### Search over biaxial strain in the (010) plane for a chosen minimum direct gap in Zr2TiGeO8 (Cm)

Runs with LDA in CP2K 2026.2 are used to find the biaxial strain in the (010) plane at which Zr2TiGeO8 (Cm) has a minimum direct gap of 2.98 eV, to within 0.01 eV. Before these calculations, the crystal structures were relaxed with r2SCAN. Calculations are available only at the following settings: -3.6, -2.4, -1.2 and 0 %.

A first calculation at 0 % gives 2.85 eV. The first run was made at a setting at one end of the range, and its value was too low, so only settings on one side remain. The next run therefore uses -1.2 %, which gives 2.91 eV. A linear estimate based on the last two runs gives about -2.6 %. Taking the nearest available setting, -2.4 %, the result is 2.98 eV. This is within the tolerance, and the search ends after three runs.

The following table gives each of these runs in turn, in the order in which they were carried out.

```
strain (%)  minimum direct gap (eV)
0                              2.85
-1.2                           2.91
-2.4                           2.98
```